# Determination of the biaxial strain in the (001) plane at which Hf2Ge (I4/mcm) attains a specified in-plane stress

For Hf2Ge (I4/mcm), the biaxial strain in the (001) plane is to be found at which the in-plane stress equals -2.90 GPa within 0.60 GPa. Runs are made with PBE in GPAW. Calculations are available only at the settings -2, -1, +1 and +2 %.

The search is begun at -2 %, where -6.16 GPa is found.

The current value being too low, the next setting is taken on the side indicated by the fact that more stretching needs more tensile stress. At +1 %, 2.66 GPa is found.

A linear estimate from the last two results places the target near -0.9 %. The closest setting available is -1 %, which yields -3.00 GPa.

The result agrees with the target, -2.90 GPa, to within the tolerance. The search is therefore stopped.